At which biaxial strain in the (0001) plane does the Fermi velocity of Pt (hcp) come to 3.2 ×10⁵ m/s, within 0.1 ×10⁵ m/s? This is answered with calculations in GPAW, using PBE. Calculations are available only at 0, +1.5, +3 and +4.5 %.

The first run is at +3 %. It gives 2.8 ×10⁵ m/s. This is too low. With one run, the right direction is unknown. The second run uses 0 %. Its result is 3.6 ×10⁵ m/s. The last two runs define a straight line. That line meets the target at about +1.5 %. The next run is at the nearest available setting, +1.5 %, and gives 3.2 ×10⁵ m/s. The result falls inside the tolerance. The search is complete.

The following table collects every run described so far. The rows follow the order of the calculations.

| strain (%) | mean Fermi velocity (×10⁵ m/s) |
|---|---|
| 3 | 2.8 |
| 0 | 3.6 |
| 1.5 | 3.2 |